**On the share of Zn replaced by Mg required for a given band gap of ZnO (P4_2/mnm)**

This section seeks the share of Zn replaced by Mg that brings the band gap of ZnO (P4_2/mnm) to 2.36 eV within 0.10 eV, using a series of PBEsol+D3 calculations in GPAW 26.7.0. The structures used here are those obtained from a previous relaxation with PBE. The set of settings at which calculations were possible is limited to 0, 25, 50, 75 and 100 %.

Calculated at 100 %, the value is 3.28 eV.

A value that is too high at an extreme setting leaves only one direction open. Accordingly, 75 % was examined next, and it gave 2.38 eV.

The target is thus reached within the tolerance, and the search ends here.